## Search among crystals that contain sulfur for a given maximum zone-centre phonon frequency without LO shift

The task is to find, among 8 crystals that contain sulfur, one whose maximum zone-centre phonon frequency without LO shift is 358 cm⁻¹ within 4 cm⁻¹. Calculations use Stillinger-Weber in LAMMPS 22 Jul 2025, one crystal at a time. Earlier calculations give the following mean nearest-neighbour distance for the candidates.

<table>
<tr><th>candidate</th><th>structure</th><th>mean nearest-neighbour distance (Å)</th></tr>
<tr><td>Hg4TeSeS2</td><td>Cm</td><td>2.5806</td></tr>
<tr><td>CdHg3Te2S2</td><td>Cmm2</td><td>2.6137</td></tr>
<tr><td>ZnCd4Se3S2</td><td>Imm2</td><td>2.4990</td></tr>
<tr><td>Zn4TeSeS2</td><td>Cm</td><td>2.4127</td></tr>
<tr><td>Zn3Cd3TeS5</td><td>P3m1</td><td>2.4181</td></tr>
<tr><td>Zn2SeS</td><td>P6_3mc</td><td>2.3827</td></tr>
<tr><td>Cd6SeS5</td><td>Cm</td><td>2.5316</td></tr>
<tr><td>Zn3Hg2S5</td><td>R3m</td><td>2.3853</td></tr>
</table>

Guide for crystals that contain sulfur, from earlier results: a larger mean nearest-neighbour distance mostly comes with a lower maximum zone-centre phonon frequency without LO shift.

The search starts with ZnCd4Se3S2, which gives 415 cm⁻¹. Too high, so next is Hg4TeSeS2, with its larger mean nearest-neighbour distance (2.5806 Å). It comes out at 334 cm⁻¹. The last two results, on a straight line, call for a mean nearest-neighbour distance near 2.5564 Å. Cd6SeS5 comes closest with 2.5316 Å and gives 378 cm⁻¹. No match found. The expected mean nearest-neighbour distance runs from 2.5316 Å to 2.5806 Å, based on the results so far and the search rule. No untried candidate lies in this interval. The nearest result was that of Cd6SeS5, at 378 cm⁻¹.